The aim is to find which of 8 crystals of space group P3m1 has an effective electron mass of 0.123 mₑ, to within 0.007 mₑ. The effective electron mass is calculated with r2SCAN in VASP 6.6.1, one candidate at a time. Before these calculations, the crystal structures were relaxed with PBE. The following table lists the band gap of the candidates, drawn from calculations carried out earlier.

| candidate | band gap (eV) |
|---|---|
| Al3SbAs2 | 1.0 |
| YAl4BN6 | 3.0 |
| Sc2AlInN4 | 2.3 |
| ScAl3In2N6 | 1.1 |
| Si5Ge7 | 0.7 |
| ScAl2InN4 | 2.0 |
| Al2SbAs | 0.7 |
| MgCd5Se3S3 | 1.3 |

Previous work on crystals of space group P3m1 shows that a larger band gap usually goes with a larger effective electron mass. Within crystals of space group P3m1, this serves as a guide when choosing which candidate to calculate.

1. The search starts with MgCd5Se3S3, which gives 0.141 mₑ.
2. This is too high, so the next candidate has a smaller band gap: ScAl3In2N6, with 1.1 eV. It gives 0.279 mₑ.
3. The value for ScAl3In2N6 departs from the target, contrary to expectation from its band gap. Other factors play a part, and the search proceeds. Since the result exceeds the target, Al3SbAs2 is chosen next for its smaller band gap of 1.0 eV. Its value is 0.122 mₑ.

This crystal matches the target within the tolerance and is the one sought.